A search of films with (11-20) faces for a prescribed surface energy

For 12 films with (11-20) faces, the surface energy is not yet known. The crystal that reaches 1.268 J/m², within 0.090 J/m², is located by calculating the candidates successively with r2SCAN in the unnamed plane-wave code.

The mean nearest-neighbour distance of each candidate, known from earlier calculations, is listed in the table below.

| candidate | crystal structure | film | mean nearest-neighbour distance (Å) |
|---|---|---|---|
| MgGeN2(11-20) | P3m1 | 9.6 Å | 1.85 |
| ZnCdSeS(11-20) | R3m | 6.0 Å | 2.41 |
| Zn4SeS3(11-20) | P3m1 | 7.7 Å | 2.29 |
| AlP(11-20) | wurtzite | 17.4 Å | 2.35 |
| GaInF6(11-20) | R-3 | 7.8 Å | 1.87 |
| VMoN2(11-20) | P-6m2 | 5.6 Å | 1.97 |
| ScCu2N2Cl(11-20) | P-6m2 | 7.9 Å | 2.02 |
| Zn2Cd2HgS5(11-20) | R3m | 6.0 Å | 2.38 |
| Al2GaIn2As5(11-20) | R3m | 4.1 Å | 2.45 |
| AlGaBi2(11-20) | P3m1 | 11.2 Å | 2.73 |
| KBiS2(11-20) | R-3m | 8.2 Å | 2.72 |
| SiC(11-20) | R-3m | 7.7 Å | 1.69 |

The choice follows a trend seen in earlier results for films with (11-20) faces, in which a larger mean nearest-neighbour distance mostly goes with a lower surface energy.

For KBiS2(11-20), the first candidate, the calculation yields 0.318 J/m². The value lies below the target. The search therefore turns to AlP(11-20), whose mean nearest-neighbour distance of 2.35 Å is smaller, and obtains 0.950 J/m². A smaller mean nearest-neighbour distance is called for, as the last value was too low. For ScCu2N2Cl(11-20), with a mean nearest-neighbour distance of 2.02 Å, the calculation gives 0.593 J/m². For ScCu2N2Cl(11-20), the value departs from the target rather than approaching it, which shows that the mean nearest-neighbour distance is not all that matters. The search goes on. Since the value is too low, SiC(11-20) is calculated next, its mean nearest-neighbour distance (1.69 Å) being smaller. The result is 2.756 J/m². Drawing a straight line through the last two points, one expects the target at a mean nearest-neighbour distance of roughly 1.92 Å. GaInF6(11-20), with 1.87 Å, lies nearest to this and yields 0.854 J/m². On a linear estimate from the two most recent results, the target corresponds to a mean nearest-neighbour distance near 1.83 Å. The closest remaining candidate is MgGeN2(11-20), at 1.85 Å. Its result is 1.205 J/m². This crystal therefore meets the requirement, and the search ends.